Using PBEsol in VASP, I searched for the pressure that gives GaBSbP (P3m1) a mean nearest-neighbour distance of 2.11 Å, within 0.01 Å. I could only run the calculations at 0, 1.5, 3 and 6 GPa.

At 0 GPa, the first result is 2.15 Å. Because pressure usually brings the atoms closer together and the current value is too high, the next setting to try is 1.5 GPa. It gives 2.14 Å.

The last two runs, joined by a straight line, point to about 6.0 GPa. I take 6 GPa as the nearest setting and obtain 2.11 Å. This result is within the tolerance, which ends the search after three runs.